## Which of the crystals that contain scandium has the elastic constant C11 we want

To find, among 10 crystals that contain scandium, the one with an elastic constant C11 of 244.45 GPa, within 6.00 GPa, I calculated the candidates one by one using LDA in CP2K.

Earlier calculations give the formation energy for every candidate, and I have collected these in the following table.

| candidate | formation energy (eV/atom) |
|---|---|
| ScTe (rock salt) | -1.25 |
| ScNO4 (I4_1/amd) | -1.79 |
| ScSbSe3 (R3m) | -0.98 |
| ScAlBi2O6 (P-6m2) | -2.29 |
| ScAlP2 (P3m1) | -0.73 |
| Sc2TeSe2 (R3m) | -1.57 |
| ScSb3Te2Se4 (R3m) | -0.51 |
| ScSe (rock salt) | -1.78 |
| Sc2Ge2Te5 (P-3m1) | -0.71 |
| ScInGeTe4 (R3m) | -0.54 |

Among crystals that contain scandium, a higher formation energy has mostly gone with a lower elastic constant C11 in earlier results, which helped decide which candidate to try.

1. To begin with I took Sc2Ge2Te5, which gave 88.86 GPa.
2. The value fell short, so I went on to ScNO4, whose formation energy of -1.79 eV/atom is lower. It came out at 245.27 GPa.

This is therefore the crystal the search was meant to find, reached after two runs.